Screening films that contain oxygen for a target ionisation energy

This search covers 10 films that contain oxygen. The aim is an ionisation energy of 6.7 eV, within 0.1 eV, calculated with r2SCAN in VASP, one crystal after another.

Earlier calculations supply the band gap of the candidates. They appear in the following table.

<table>
<tr><th>candidate</th><th>crystal structure</th><th>film</th><th>band gap (eV)</th></tr>
<tr><td>HfSnO4(001)</td><td>P2_1/c</td><td>10.7 Å</td><td>3.028</td></tr>
<tr><td>CdSeO4(100)</td><td>Pmn2_1</td><td>6.6 Å</td><td>3.005</td></tr>
<tr><td>Ag2O(111)</td><td>Pn-3m</td><td>8.3 Å</td><td>0.719</td></tr>
<tr><td>ScInCu2O4(11-20)</td><td>P-3m1</td><td>6.5 Å</td><td>0.852</td></tr>
<tr><td>TaNbO5(010)</td><td>P2_1/m</td><td>9.6 Å</td><td>2.482</td></tr>
<tr><td>Al2O3(11-20)</td><td>R3m</td><td>6.0 Å</td><td>4.826</td></tr>
<tr><td>In2O3(0001)</td><td>R-3c</td><td>12.3 Å</td><td>1.804</td></tr>
<tr><td>HfGeO4(10-10)</td><td>P6_3mc</td><td>5.2 Å</td><td>1.583</td></tr>
<tr><td>LiNbO2(11-20)</td><td>P6_3/mmc</td><td>4.3 Å</td><td>0.214</td></tr>
<tr><td>CdHClO(11-20)</td><td>P6_3mc</td><td>7.3 Å</td><td>3.577</td></tr>
</table>

Among films that contain oxygen, a larger band gap mostly goes with a higher ionisation energy, according to earlier results. The search uses this to pick candidates. We start with Ag2O(111) and get 5.2 eV. Too low. We pick TaNbO5(010) with a larger band gap of 2.482 eV and obtain 6.5 eV. From the last two results, a straight line places the target at a band gap of about 2.753 eV. CdSeO4(100), with 3.005 eV, lies closest and yields 8.2 eV. End of search: three runs give no match. Going by the rule and the results, the wanted crystal needs a band gap from 2.482 eV to 3.005 eV. The remaining candidates all lie outside that window, and TaNbO5(010) comes closest with 6.5 eV.